## Biaxial strain in the (0001) plane required for a given density of Ca2N (R-3m)

Target: a density of 2.09 g/cm³ for Ca2N (R-3m), within 0.01 g/cm³. Variable: biaxial strain in the (0001) plane. Method: revPBE in SIESTA. The settings at which a run can be performed are -1.5, -0.75, 0, +0.75 and +1.5 %, and no intermediate values are available.

A first calculation at 0 % gives 2.15 g/cm³. With the result too high, the search turns to the side indicated by physics: stretching a crystal usually lowers its density. Accordingly, +1.5 % is run next and returns 2.10 g/cm³. This is within the tolerance of the target, and the search stops after two runs.